### Dependence of the volume per atom of Si2Ge (P-3m1) on the biaxial strain in the (0001) plane and search for a target value

The biaxial strain in the (0001) plane at which the volume per atom of Si2Ge (P-3m1) reaches 20.3 Å³, within 0.1 Å³, is determined from calculations with PET-MAD-S 1.6 in UPET 0.3.1. The set of settings for which runs are possible is limited to -3.6, -2.4, -1.2 and 0 %.

The first calculation, at 0 %, gives 21.0 Å³.

The last value was found to be too high. This points to the side of −2.4 %, because stretching a crystal usually gives it more volume, and a value of 20.2 Å³ was obtained with that setting. This result meets the target within the tolerance. The search was accordingly concluded, two runs having been made in all.